# Finding a target maximum zone-centre phonon frequency without LO shift among crystals of space group P-6m2

Which of 12 crystals of space group P-6m2 has a maximum zone-centre phonon frequency without LO shift of 542.0 cm⁻¹, within 20.0 cm⁻¹? We calculate the maximum zone-centre phonon frequency without LO shift with PBEsol in VASP, one candidate at a time.

The mean atomic mass is already known for each candidate. The table lists it.

```
candidate,mean atomic mass (u)
K3IBr2,67.33
Sn2SbI,121.52
Al3Pt,69.01
TiVC2,30.71
BaLiAs,73.06
Cu3Ag3Sn2,93.96
RbSn2AsBr2,92.94
CaPbO2,69.82
Mg3SeS2,36.00
CuAgN,61.81
Co2CuAg,72.32
LiO,11.47
```

We use a trend from earlier results. In crystals of space group P-6m2, the maximum zone-centre phonon frequency without LO shift is mostly lower when the mean atomic mass is higher.

The search begins with TiVC2, which gives 747.9 cm⁻¹. This is too high. So the next crystal should have a higher mean atomic mass. We take CuAgN, with mean atomic mass 61.81 u. It gives 548.5 cm⁻¹. So this is the crystal we were looking for.